At which share of Pb replaced by Sn does the mean nearest-neighbour distance of PbS (rock salt) come to 2.8896 Å, give or take 0.0030 Å? We answer this with LDA runs in CP2K. The available settings are limited to 0, 25, 50, 75 and 100 %, and the answer must be sought among these.

At 50 % the first run comes out at 2.8746 Å. That is too low, and one run doesn't show which way to go, so we tried 100 % next. It gives 2.8442 Å. Going by a linear estimate, about 25 %. The nearest setting is 25 %, giving 2.8887 Å. That is within the tolerance, so the search stops here after three runs.